One candidate at a time, HSE06 calculations in VASP give the electron affinity of 15 single layers, until one reaches 3.42 eV within 0.10 eV. All structures had been relaxed with LDA before these calculations.

Earlier calculations give the band gap of each candidate, listed below.

| candidate | band gap (eV) |
|---|---|
| TiO2 | 4.45 |
| PbI2 | 3.28 |
| TiPbBr6 | 2.37 |
| MgO | 4.30 |
| Sb2S3 | 1.08 |
| ZrS2 | 1.89 |
| Sn2Se3S | 1.52 |
| WMoTe4 | 1.73 |
| GaSBr | 2.42 |
| WMoS4 | 2.44 |
| Sb2Te3 | 1.02 |
| GaInSe3 | 0.57 |
| ScInSe3 | 0.73 |
| ZrSnO4 | 4.45 |
| CrClO | 3.43 |

The choice is guided by earlier results for single layers: where the band gap is larger, the electron affinity is mostly smaller.

1. WMoS4 comes first and gives 3.77 eV.
2. The value is above the target. A candidate with a larger band gap, PbI2 at 3.28 eV, gives 3.40 eV.

This is within tolerance of the target, 3.42 eV, so this crystal is the one sought. The search took two runs.